Out of 13 crystals of space group Pnma that contain oxygen, the aim was to find one with a band gap of 4.15 eV, allowing 0.20 eV. Candidates were calculated one after another with PBEsol in SIESTA 5.4.2. The calculations started from structures that had been relaxed with PBE. Before any runs were made, the mean atomic mass of every candidate was available, and the table listed it.

```
candidate,mean atomic mass (u)
ScHO2,19
SrSnO3,51
PbZrO3,69
YHO2,30
MgSiO3,20
YTiO3,37
GeO2,35
AlHO2,15
TiO2,27
GaHO2,26
KSrVO4,35
ZrO2,41
HfO2,70
```

Earlier data on crystals of space group Pnma that contain oxygen showed a higher mean atomic mass mostly paired with a smaller band gap. The next candidate was chosen with this in mind.

The first candidate was AlHO2, whose band gap came out as 5.46 eV.

The last value exceeded the target, so YHO2, with its higher mean atomic mass of 30 u, was calculated next, giving 4.70 eV.

From the last two results, a linear estimate gave a mean atomic mass of about 41 u. Of those not yet calculated, ZrO2 was nearest at 41 u. It gave 4.06 eV.

The result was within the tolerance of the target, which identified this crystal as the one sought.